We search for the pressure that brings the mean nearest-neighbour distance of YSe (rock salt) to 2.813 Å. The tolerance is 0.002 Å. All runs use PBEsol in GPAW 26.7.0. Runs are possible only at 0, 1, 2, 3 and 4 GPa.

The search begins with a run at 0 GPa, which gives 2.842 Å.

The current value is too high. The next setting follows from physics, because pressure usually brings the atoms closer together. We choose 2 GPa. It yields 2.822 Å.

Drawing a straight line through the last two results gives about 2.9 GPa. The nearest setting we can use is 3 GPa. There the value is 2.812 Å.

This is close enough to the target of 2.813 Å. The search is complete.